Question: at which pressure does the minimum direct gap of Si2N2O (Cmc2_1) reach 5.19 eV, within 0.05 eV? Calculations with PBE+D3(BJ) in GPAW 26.7.0 are used to answer it. The crystal structures had been relaxed with PBEsol before these calculations. Only the following settings can be checked: 0, 4, 8 and 12 GPa.

A first calculation at 8 GPa returns 5.78 eV. Since the value is too high and the direction is not yet known, a second run was made at 0 GPa. It gives 5.18 eV. Since this is within tolerance, the search ends after two runs. Between the runs, interpolation puts exactly 5.19 eV at about 0.13 GPa.